Dependence of the lattice parameter a of TaB2 (P6/mmm) on share of Ta replaced by Nb

At what share of Ta replaced by Nb does TaB2 (P6/mmm) have a lattice parameter a of 3.091 Å, within 0.001 Å? Calculations with PET-OMAD-S in UPET answer this. The data cover the settings 0, 33.3, 66.7 and 100 % and no others.

The first run, at 100 %, gives 3.096 Å. Too high a value at the very first setting, which lies at one end of the range, leaves settings on one side only. Of these, 66.7 % is tried next and gives 3.094 Å. Moving further in the same direction, to 33.3 %, gives 3.091 Å. With that, the result lies within the tolerance, and the search stops after three runs.